We want the biaxial strain in the (001) plane at which the mean nearest-neighbour distance of AlGaIn2As4 (Pm) comes to 2.5265 Å, give or take 0.0020 Å. Calculations with SevenNet-0 in SevenNet should tell us. The choice is restricted to the settings we can actually run, which are -1, 0, +1 and +2 %.

We start at 0 % and get 2.5327 Å. So far the result is too high. We know that stretching a crystal usually moves its atoms apart, so that points to -1 % as the next setting. It gives 2.5224 Å. Between -1 % and 0 % the result crosses 2.5265 Å, but there is no setting in between, and neither end is close enough. We report -1 %, which gives 2.5224 Å. A linear estimate places the target near -0.6 %.